The question here is which of 9 crystals of space group C222_1 has an electronic permittivity of 2.064, within 0.200. We calculate the electronic permittivity one candidate at a time with r2SCAN in the unnamed plane-wave code. Here is the minimum direct gap for each candidate, known from earlier calculations:

```
candidate	minimum direct gap (eV)
SiS2	3.10
SnO2	2.83
SiO2	6.33
SiGeO4	5.20
AlGa2AsP2	1.78
SiSe2	2.31
AlGa2AsN2	1.34
GeSe2	1.57
SnSe2	1.31
```

Among crystals of space group C222_1, earlier results show that a larger minimum direct gap mostly comes with a lower electronic permittivity. This guides which candidate we try next.

Starting with SnSe2, the electronic permittivity is 6.388. The result exceeds the target. The next choice, SiGeO4, has a larger minimum direct gap of 5.20 eV and gives 2.469. Too high. SiO2, whose minimum direct gap is 6.33 eV, is larger in minimum direct gap and gives 2.153. This is the one, so we stop the search here.